Share of Ga replaced by Al as a handle on the density of ZnGa4CdO8 (F-43m)

Here's the question: at which share of Ga replaced by Al does the density of ZnGa4CdO8 (F-43m) reach 4.97 g/cm³, to within 0.07 g/cm³? We answer it with LDA calculations in SIESTA. Here the choice is fixed in advance: a run is possible at 0, 25, 50, 75 and 100 % and at no other setting.

We start at 50 % and get 5.78 g/cm³. Too high, then. With a single point there's no telling which direction helps, so we try 25 % and get 6.14 g/cm³. We stepped away from the target there. On the other side, at 100 %, the result is 5.02 g/cm³. That is within the tolerance, so we stop.